# PtRh2Mo (Pmm2): strain along [010] under uniaxial stress required for a specified volume per atom

For PtRh2Mo (Pmm2), the strain along [010] under uniaxial stress is varied until the volume per atom reaches 14.293 Å³ within 0.009 Å³. All runs use PBEsol in VASP 6.6.1. The workflow accepts 0, +0.75, +1.5 and +2.25 % as settings and no others.

The first run, at +1.5 %, gives 14.314 Å³. The current value is too high. Since stretching a crystal usually gives it more volume, the next run uses 0 %, which gives 14.229 Å³. Since the runs at 0 % and +1.5 % bracket the target, the next run is placed at +0.75 %. The result is 14.270 Å³. Between +0.75 % and +1.5 % the result passes the target of 14.293 Å³, but both values stay outside the tolerance and no further setting is available. The best result is 14.314 Å³, at +1.5 %. A straight line through the two results reaches the target at about +1.14 %.

All runs from the steps above are collected in the following table in chronological order.

| strain (%) | volume per atom (Å³) |
|---|---|
| 1.5 | 14.314 |
| 0 | 14.229 |
| 0.75 | 14.270 |